The task is to bring the density of MgCd2HgSe4 (I-42m) to 5.783 g/cm³, within 0.010 g/cm³, by changing the biaxial strain in the (001) plane. Each run is a PBEsol calculation in GPAW. The choice is limited to -2.4, -1.2, 0, +1.2 and +2.4 %. A run at a setting in between is not possible.

Our first calculation is at 0 %. It yields 5.725 g/cm³.

From physics we know that stretching a crystal usually lowers its density. The current value is too low, so we move to -1.2 %. The result is 5.766 g/cm³.

The last step went the right way, but not far enough. So we go on to -2.4 %. It gives 5.814 g/cm³.

The search ends without a match. The settings -2.4 % and -1.2 % are next to each other, and 5.783 g/cm³ lies between their results. Both miss the tolerance. -1.2 % comes closest, at 5.766 g/cm³. Linear interpolation between the two gives about -1.6 %.

Each run is shown below, in the order in which it was made.

```
strain (%)  density (g/cm³)
0                     5.725
-1.2                  5.766
-2.4                  5.814
```